Calculations with PBEsol in VASP are used to find which of 14 crystals that contain gallium reaches a Debye temperature of 170.9 K, within 20.0 K. We go through the candidates one by one.

Earlier calculations provide a useful starting point. The table lists the mean nearest-neighbour distance of every candidate.

| candidate | structure | mean nearest-neighbour distance (Å) |
|---|---|---|
| GaBN2 | R3m | 1.65 |
| Ga2CdSe4 | I-4 | 2.45 |
| GaInCdTe4 | I-4 | 2.69 |
| GaIn3N4 | Cm | 2.05 |
| Al2GaIn2P5 | Cm | 2.40 |
| GaAgSe2 | I-42d | 2.47 |
| GaInCu2O4 | P2/m | 1.89 |
| Sc2GaInO6 | P-3m1 | 2.06 |
| YSc2GaN4 | P2/m | 2.22 |
| Li2AlGaTe4 | I-4 | 2.65 |
| AlGa2Ag3S6 | P31m | 2.40 |
| Ga2PbH2 | P-3m1 | 1.87 |
| Ga4InN5 | I-4 | 1.97 |
| Ga2InAsP2 | Cm | 2.40 |

Among crystals that contain gallium, a larger mean nearest-neighbour distance has mostly gone with a lower Debye temperature in earlier results. This helps us decide which candidate to try.

We start the search with Sc2GaInO6 and obtain 431.9 K. Too high. To bring the value down, we move to a larger mean nearest-neighbour distance. The next candidate is GaAgSe2 with 2.47 Å, and it gives 208.8 K. The value is above the target. We therefore choose Li2AlGaTe4, which has a larger mean nearest-neighbour distance of 2.65 Å, and obtain 181.2 K. We are now within the tolerance, so this is the crystal the search was meant to find.